**Searching for a wanted electron affinity across films that contain selenium**

Which of these 11 films that contain selenium has an electron affinity of 3.40 eV, to within 0.05 eV? To find out, we calculate the electron affinity for one candidate at a time, using revPBE in GPAW 26.7.0. Before these calculations, the crystal structures had been relaxed with PBEsol.

For each candidate, the band gap is already known from earlier calculations. The table that follows lists them.

| candidate | crystal structure | film | band gap (eV) |
|---|---|---|---|
| PbSe(110) | rock salt | 4.3 Å | 1.59 |
| Mg2Zn2TeSe3(11-20) | – | 8 Å, Te at the surface | 2.51 |
| ZnHgSe2(11-20) | P3m1 | 6.2 Å | 1.64 |
| Pb2SeS(11-20) | R-3m | 4.3 Å | 1.69 |
| CdPbSeS(11-20) | R3m | 8.1 Å | 1.32 |
| Zn2SeO(110) | – | 8 Å, O at the surface | 0.64 |
| LaBiSe2O(100) | P4/nmm | 8.2 Å | 0.81 |
| Zn2TeSe(110) | – | 8 Å, Te at the surface | 1.81 |
| Na2CdSnSe4(010) | C2/m | 9.9 Å | 0.54 |
| Zn4SeS3(11-20) | P3m1 | 7.7 Å | 2.67 |
| Ge3Sn3Te3SeS2(010) | Cm | 18.6 Å | 0.57 |

Let us use what is already known about films that contain selenium. For these crystals, earlier results show that a larger band gap mostly comes with a smaller electron affinity, and this helps us decide which candidate to try. We start with Pb2SeS(11-20), whose electron affinity comes out as 2.80 eV. Too low, so next comes LaBiSe2O(100) with a smaller band gap of 0.81 eV, giving 4.02 eV. A straight line through the last two results puts the target at a band gap of about 1.26 eV. Of the candidates left, CdPbSeS(11-20) comes nearest, with 1.32 eV, and it gives 3.43 eV. This matches the target of 3.40 eV, so this crystal is the one we were looking for. The search took three runs.